# Worked example: choosing from crystals of space group C2 by formation energy

Worked exercise: from a list of 16 crystals of space group C2, identify one with a formation energy of −2.376 eV/atom, give or take 0.100 eV/atom. The calculations use SevenNet-0 in SevenNet and are done one by one.

The known mean atomic masses of the candidates are these.

| candidate | mean atomic mass (u) |
|---|---|
| HfCdSi2O7 | 42 |
| Ti2SnO6 | 34 |
| Al2BBiO6 | 37 |
| Al8Cu3Ir | 50 |
| Ti2GeO6 | 29 |
| Co4Rh3Ru5 | 87 |
| ZrHf5O2 | 127 |
| Si3Ge2SnN8 | 33 |
| Ga2CuAgTe2Se2 | 91 |
| YHf2InO7 | 61 |
| In6BiSbAs2P2 | 103 |
| Ti2SiO6 | 24 |
| Zn3Cd6HgTe8Se2 | 112 |
| HfSi2O6 | 37 |
| Li2Nb2N3F3 | 30 |
| Sc2AlInSi4O14 | 26 |

For crystals of space group C2, earlier results indicate that the formation energy is mostly higher where the mean atomic mass is higher. We let this steer the search.

Starting with Ti2SnO6, the calculation gives −2.495 eV/atom. Since the value is too low, we choose Al2BBiO6, with a higher mean atomic mass of 37 u, and obtain −2.382 eV/atom. With this result we have found the crystal sought, and the search ends.